## Finding the pressure that gives SrTiO3 (P4mm) a chosen birefringence

For SrTiO3 (P4mm), we look for the pressure that gives a birefringence of -0.004, to within 0.001. Each run is a PBEsol calculation in VASP. The choice is restricted to 0, 1.5, 3 and 6 GPa, since these are the only settings at which a run can be made.

At 3 GPa, the starting point, the result is -0.002.

The value is too high, but from one run we cannot tell the direction. So we try 0 GPa, which gives -0.030.

Since 0 GPa and 3 GPa bracket the target, the next run is at 1.5 GPa, between the two. The result is -0.008.

The target of -0.004 lies between the results for 1.5 GPa and 3 GPa, two neighbouring settings, but neither result is within the tolerance. The closer of the two is 3 GPa, with -0.002. A straight line between the two results reaches the target at about 2.5 GPa.

The table below lists all runs described above, in the order in which they were carried out.

```
pressure (GPa)	birefringence, extraordinary less ordinary index
3	-0.002
0	-0.030
1.5	-0.008
```